# The elastic constant C13 of crystals of space group P-3m1: a search for a target value

Out of 10 crystals of space group P-3m1, we look for a crystal whose elastic constant C13 comes to 92 GPa, allowing 9 GPa. Its elastic constant C13 is computed candidate by candidate with PET-OMat-S in UPET.

Each candidate's mean nearest-neighbour distance is available from earlier calculations, and the table that follows sets these values side by side.

```
candidate   mean nearest-neighbour distance (Å)
Cr2TeSe                                    2.76
Al2PdGe2                                   2.65
Ti3NiRh2                                   2.64
BaSrIn4Sb4                                 3.01
Zn2SnTe2Se                                 2.88
Ni3PdSi2                                   2.38
HfTa2N3                                    2.22
ZrW2N3                                     2.18
Ti3Cu2Mo                                   2.66
Ti5TaSi2C4                                 2.22
```

Since earlier results for crystals of space group P-3m1 show that a larger mean nearest-neighbour distance mostly goes with a lower elastic constant C13, the mean nearest-neighbour distance of each candidate serves as a guide in choosing which one to try. The search begins with ZrW2N3, which yields 300 GPa. Because the last value is too high, the next candidate should have a larger mean nearest-neighbour distance. Zn2SnTe2Se, at 2.88 Å, is chosen and yields 36 GPa. If the last two results are joined by a straight line, the target falls at a mean nearest-neighbour distance of about 2.73 Å. The nearest candidate still available is Cr2TeSe, at 2.76 Å, with a result of 40 GPa. Because the last value is too low, the next candidate should have a smaller mean nearest-neighbour distance. Ti3NiRh2, at 2.64 Å, is chosen and yields 139 GPa. A straight line through the last two results puts the target at a mean nearest-neighbour distance of about 2.70 Å. Of the candidates left, Ti3Cu2Mo comes nearest, at 2.66 Å, and it gives 93 GPa. Because this result meets the target of 92 GPa within the tolerance, this crystal is the one the search was after.